**Target minimum direct gap in crystals that contain arsenic: candidate search**

Which of 12 crystals that contain arsenic has a minimum direct gap of 2.259 eV, within 0.080 eV? The minimum direct gap is calculated with PW91 in VASP 6.6.1 for one candidate at a time. Structures: relaxed with PBEsol prior to these calculations. Known mean atomic mass for all candidates:

| candidate | mean atomic mass (u) |
|---|---|
| Al2AsP (R3m) | 40 |
| CdAs (Pbca) | 94 |
| YAlAsN (P3m1) | 51 |
| ScAlAsN (P3m1) | 40 |
| TaAsO4 (Cmmm) | 53 |
| CaMg2BiAs (P3m1) | 75 |
| FeAs4 (C2/c) | 71 |
| Al2Ga4AsP5 (Pmm2) | 47 |
| Al3SbAs2 (P3m1) | 59 |
| Al6SbAs3P2 (P31m) | 48 |
| GaAlAs2 (Cm) | 62 |
| In3AsP2 (P3m1) | 80 |

Earlier results for crystals that contain arsenic show that those with a higher mean atomic mass mostly have a smaller minimum direct gap. This guides the choice of candidates. The search begins with FeAs4, which gives 0.326 eV. The value is too low. Al2AsP, with a lower mean atomic mass of 40 u, comes next and gives 2.223 eV. This is the crystal that was sought. The search ends.